Target: a longitudinal speed of sound of 4.5 km/s, within 0.2 km/s. Candidates: 12 crystals that contain nitrogen. Method: LDA in the unnamed plane-wave code, one candidate at a time.

Earlier calculations give the volume per atom of every candidate. The values are listed below.

```
candidate  structure  volume per atom (Å³)
Al4PN3         P-43m                12.322
In4PN3         P-43m                17.184
SiGe3N4O2         P1                13.043
Ta2NbN3          R32                10.449
HfTi3N4        Pm-3m                 9.694
TaN        NiAs type                10.396
Ga4PN3         P-43m                12.963
ScTiN2        P4/mmm                 9.868
W3Mo5N8         Pmm2                 9.707
YSc2In2N5       Imm2                12.064
TiN        rock salt                 9.074
In4SbN3        P-43m                18.805
```

Among crystals that contain nitrogen, a larger volume per atom mostly goes with a lower longitudinal speed of sound. Earlier results show this, and the search uses it.

1. First we calculate Ga4PN3. The longitudinal speed of sound is 6.9 km/s.
2. The result is above the target. Next is In4PN3, whose volume per atom is larger, at 17.184 Å³. It gives 5.2 km/s.
3. This is too high. So a crystal with a larger volume per atom is next: In4SbN3, with 18.805 Å³. It gives 4.5 km/s.

This is the crystal the search looked for.